At which strain along a shortest lattice vector under uniaxial stress does the minimum direct gap of WMoS4 (single layer) come to 1.52 eV within 0.01 eV? This was determined from a series of revPBE calculations performed with GPAW 26.7.0. Runs are available at 0, +0.8, +1.6 and +3.2 % and at no other settings.

We began at 0 %, which yields 1.66 eV. Since the first run was made at an extreme setting and the value obtained was too high, the remaining settings all lie on one side. Of these, +0.8 % is the next, and it gives 1.62 eV. A linear estimate based on the last two points places the target near +2.80 %. We therefore ran at +3.2 %, the closest setting available, and obtained 1.52 eV. With the target of 1.52 eV now matched within the tolerance, the search ends after three runs.